**Finding the pressure that gives Zr2TiO6 (Immm) a chosen mean nearest-neighbour distance**

For Zr2TiO6 (Immm), the mean nearest-neighbour distance should reach 2.1320 Å, give or take 0.0009 Å. The setting varied is the pressure, and each run uses PBE in the unnamed code. Runs are available only at the following settings: 0, 1.5, 3 and 6 GPa.

A first run at 6 GPa yields 2.1196 Å. The value so far is too low. Since pressure usually brings the atoms closer together, the next setting to try is 3 GPa, and it gives 2.1281 Å. A linear estimate based on the last two runs suggests 1.6 GPa. Since 1.5 GPa is the nearest setting available, that is where the next run goes. It gives 2.1324 Å. The result lies within the tolerance, and the search is finished.

The following table gathers every run described so far, listed in the order they were done.

| pressure (GPa) | mean nearest-neighbour distance (Å) |
|---|---|
| 6 | 2.1196 |
| 3 | 2.1281 |
| 1.5 | 2.1324 |